A search among crystals of space group P-3m1 for a prescribed maximum zone-centre phonon frequency without LO shift

The task is to identify which of 11 crystals of space group P-3m1 has a maximum zone-centre phonon frequency without LO shift of 484.0 cm⁻¹, within 20.0 cm⁻¹. The maximum zone-centre phonon frequency without LO shift is calculated with MACE-MPA-0 in MACE, one candidate at a time.

Known values of the mean atomic mass are listed for each candidate in the table below.

| candidate | mean atomic mass (u) |
|---|---|
| Ni6Cu2AuSn3 | 86.0 |
| Sc3GaCu4O8 | 36.7 |
| CuMo2 | 85.1 |
| Fe3Co2Pt | 80.1 |
| TaNb2P3 | 76.6 |
| Y3Al2GaO9 | 35.6 |
| Cu2GeSnO4 | 47.8 |
| In3Ag2 | 112.0 |
| AlGa3Au4O8 | 72.0 |
| ZrMoN2 | 53.8 |
| Y2PTe2O | 80.0 |

Since earlier results for crystals of space group P-3m1 show a lower maximum zone-centre phonon frequency without LO shift mostly where the mean atomic mass is higher, the candidates are chosen with this in view.

1. The search begins with Fe3Co2Pt, which gives 254.5 cm⁻¹.
2. Since the result is too low, the search moves to a lower mean atomic mass. The candidate ZrMoN2, whose mean atomic mass is 53.8 u, gives 478.0 cm⁻¹.

It is thus the crystal that was sought, and the search ends here.